At which biaxial strain in the (010) plane does the band gap of ZnCd3Se4 (Cm) reach 0.584 eV, within 0.010 eV? To answer this, we ran PBEsol calculations in VASP 6.6.1. We only have calculations at -2, -1, 0, +1 and +2 %, so those are the settings to choose from.

The first run, at +2 %, gives 0.410 eV. At the end of the range, the first run gave a value that is too low. That leaves settings on one side only. Next is +1 %, which gives 0.504 eV.

Drawing a straight line through the last two results puts the target near +0.1 %. The nearest setting we can use is 0 %, with a result of 0.590 eV. That counts as a match for the target, and the search ends here after three runs.